Among 10 crystals that contain selenium, we look for a band gap of 2.8 eV, within 0.1 eV. Calculations with GLLB-SC in GPAW handle one candidate at a time. The atomic positions and cells come from an earlier relaxation with PBE.

For every candidate, the mean atomic mass is already known:

```
candidate             mean atomic mass (u)
Be2Cd2TeSe3 (Pmm2)                      76
ZnCd5Se6 (R3)                           92
NaLi2TiCuSe4 (P-42m)                    52
Mg3Se2S (P3m1)                          44
ZnBeSe2 (I-42d)                         58
SnPb2Te2Se (Imm2)                      145
Te5Se (C2)                             119
MgSnSe2 (R-3m)                          75
Mg3Cd3Te2SeS3 (P31m)                    70
Zn3Be2Te3Se2 (R3m)                      75
```

For crystals that contain selenium, the mean atomic mass and the band gap tend to move in opposite directions. Earlier results show that a higher mean atomic mass mostly means a smaller band gap. The search follows that hint.

The first calculation is for Mg3Cd3Te2SeS3. It yields 2.1 eV. That is too low, so the next candidate should have a lower mean atomic mass. The choice is NaLi2TiCuSe4, whose mean atomic mass is 52 u. It gives 2.8 eV. This crystal is the one the search was looking for.